Here we search for an effective electron mass of 0.725 mₑ, within 0.040 mₑ, among 14 crystals that contain lead. Candidates are calculated one at a time with r2SCAN in GPAW 26.7.0. All calculations start from structures relaxed beforehand with PBEsol.

The table below lists the band gap for each candidate, taken from earlier calculations.

```
candidate          band gap (eV)
TiSnPb2O6 (R3m)             2.97
HfTiPb2O6 (R3m)             2.91
TiSnPb2O6 (Fm-3m)           3.08
CdPbTe2 (P3m1)              0.95
Ba2WPbO6 (I4/m)             2.24
PbF2 (P4_12_12)             4.63
ZrTiPb2O6 (R3m)             2.95
ZrHfPb2O6 (P4mm)            2.61
ZrSnPb2O6 (P4mm)            2.80
Pb4TeSeS2 (P3m1)            1.11
BaZrHfPbO6 (Pmm2)           3.84
Cd3PbSeS3 (P3m1)            1.50
ZnPbO2 (P4/nmm)             0.69
BaZrSnPbO6 (Pmm2)           3.70
```

To choose the next candidate, we use a trend seen in earlier results for crystals that contain lead: those with a larger band gap mostly have a larger effective electron mass.

The first candidate is CdPbTe2, and its effective electron mass comes out as 0.319 mₑ.

Since we are below the target, we move to a larger band gap and try Ba2WPbO6, with a band gap of 2.24 eV. This gives 0.701 mₑ.

This lies within the tolerance of the target, so we have found our crystal.